At which biaxial strain in the (001) plane does the density of Fe2Si3 (P-4c2) reach 5.43 g/cm³, to within 0.01 g/cm³? Calculations with PBEsol in VASP are used to find out. Runs are possible at 0, +0.75, +1.5 and +2.25 % and at no other settings.

A first calculation at 0 % yields 5.58 g/cm³. The value so far is too high. Since stretching a crystal usually lowers its density, the next setting to try is +0.75 %, which gives 5.53 g/cm³. A linear estimate from the last two runs puts the target at roughly +2.25 %. We therefore run at +2.25 %, the closest available setting, and obtain 5.43 g/cm³. The result falls within the tolerance, so no further runs are needed. In all, three runs were made.